# Target elastic constant C11: a search across crystals of three elements

Among 11 crystals of three elements, I searched for one whose elastic constant C11 equals 233 GPa to within 10 GPa, using PET-OMat-S calculations in UPET, one candidate at a time. Each candidate's volume per atom was already available from earlier calculations. I list them here.

```json
[
  {"candidate": "SiSnC2 (I-42d)", "volume per atom (Å³)": 13.10},
  {"candidate": "NbSiC2 (P6_3mc)", "volume per atom (Å³)": 12.50},
  {"candidate": "Zr3CN (R-3)", "volume per atom (Å³)": 14.98},
  {"candidate": "SiSn3C4 (P-43m)", "volume per atom (Å³)": 14.71},
  {"candidate": "ErNi4Re (F-43m)", "volume per atom (Å³)": 13.48},
  {"candidate": "Fe2NiRh (P4/mmm)", "volume per atom (Å³)": 12.51},
  {"candidate": "AlNiAg2 (F-43m)", "volume per atom (Å³)": 15.10},
  {"candidate": "VMoC2 (R-3m)", "volume per atom (Å³)": 9.71},
  {"candidate": "LiAgPd2 (Heusler)", "volume per atom (Å³)": 15.51},
  {"candidate": "In2SbP (P-4m2)", "volume per atom (Å³)": 31.28},
  {"candidate": "Ge2Pb3Se5 (R-3m)", "volume per atom (Å³)": 26.97}
]
```

In earlier results for crystals of three elements, the ones whose volume per atom is larger mostly have an elastic constant C11 that is lower. This trend, which I apply only within crystals of three elements, guided the choice. The elastic constant C11 of NbSiC2, the first candidate, is 327 GPa. Since the result exceeds the target, the next candidate has a larger volume per atom. I took AlNiAg2 (15.10 Å³) and obtained 115 GPa. Drawing a straight line through the two most recent results gives a volume per atom of roughly 13.65 Å³. I therefore calculated ErNi4Re (13.48 Å³), the nearest candidate left, and obtained 231 GPa. The search therefore ends here, with this crystal as the one sought.